Screening crystals of space group Cm by band gap

The question is which of 11 crystals of space group Cm has a band gap of 2.877 eV, to within 0.100 eV. The band gap is calculated for one candidate at a time with the unnamed code at the HSE06 level.

Previous calculations provide the mean nearest-neighbour distance for all of the candidates. These values are given below.

\begin{tabular}{lr}
\hline
candidate & mean nearest-neighbour distance (Å) \\
\hline
In6Sb3PN2 & 2.428 \\
GaIn2AsP2 & 2.454 \\
In6Bi2Sb3P & 2.757 \\
Li3AlGa2O6 & 1.791 \\
In2BAsP2 & 2.207 \\
In6Sb3As2P & 2.667 \\
SiGe3C4 & 1.927 \\
Sr2MgCd3Bi2Sb2 & 3.013 \\
AlIn2AsP2 & 2.450 \\
SiGe2Sn3N8 & 1.953 \\
ZnCdO2 & 2.029 \\
\hline
\end{tabular}

Among crystals of space group Cm, a larger mean nearest-neighbour distance has generally gone together with a smaller band gap in earlier results. The search makes use of this.

First in line is In6Sb3As2P, with a calculated band gap of 0.000 eV. To raise the result, a candidate with a smaller mean nearest-neighbour distance is needed, and Li3AlGa2O6 (1.791 Å) is calculated next, giving 2.844 eV. This is the crystal that was looked for, and no further candidates need be examined.